# Which of the crystals that contain indium reaches the wanted shear modulus

The aim is to find, among 17 crystals that contain indium, one with a shear modulus of 18.49 GPa, within 3.00 GPa. Candidates are calculated one after another with SevenNet-0 in SevenNet.

Known values of the formation energy, from earlier calculations, are listed for each candidate below.

```
candidate             formation energy (eV/atom)
AlIn2Bi3 (P3m1)                           0.0393
ZnIn4CdO8 (F-43m)                        -1.5099
AlGaInSb3 (Cm)                           -0.1461
Ga5InSb6 (R3)                            -0.1313
Sc3In2N5 (R-3m)                          -1.0632
Hf9Ta3In10 (C2/m)                        -0.0642
YIn7N8 (Cmmm)                            -0.0014
AlGa2InO6 (Cm)                           -2.0726
GaInBAs3 (P3m1)                           0.0462
YSc2In2N5 (Immm)                         -1.0369
InCu4Au (F-43m)                          -0.0025
AlGaInAs3 (P3m1)                         -0.3435
In6SbAs2P3 (P31m)                        -0.1840
GaIn6Sb7 (R3m)                           -0.1144
Ti3InO6 (R3)                             -2.5639
AlGa3In4N8 (Pm)                          -0.2777
In4Ni5Cu2Ag2Pd3 (Cm)                     -0.1219
```

For crystals that contain indium, earlier results show that the shear modulus is mostly lower where the formation energy is higher. This helps in choosing which candidate to try.

1. For a start, Ga5InSb6 is taken. Its shear modulus is 14.60 GPa.
2. The result is below the target. A crystal with a lower formation energy is next, AlGa3In4N8 at -0.2777 eV/atom, and it gives 65.61 GPa.
3. That is too high, so the next candidate has a higher formation energy: AlGaInSb3, with -0.1461 eV/atom. It gives 14.02 GPa.
4. Too low. The search moves to a lower formation energy and takes In6SbAs2P3 (-0.1840 eV/atom). Its result is 18.27 GPa.

That matches the target of 18.49 GPa, so this is the crystal sought. The search stops here.